At which biaxial strain in the (001) plane does the mean nearest-neighbour distance of Si3GeSnC3 (C2) reach 1.999 Å, within 0.002 Å? Calculations with PBEsol in GPAW 26.7.0 answer this. The data set covers 0, +1.5, +3 and +4.5 % and no other settings.

First run: at +4.5 %, 2.023 Å.

The current value is too high. The next setting is +1.5 %, because stretching a crystal usually moves its atoms apart. The result is 2.000 Å. The result is within the tolerance, so no further run is needed.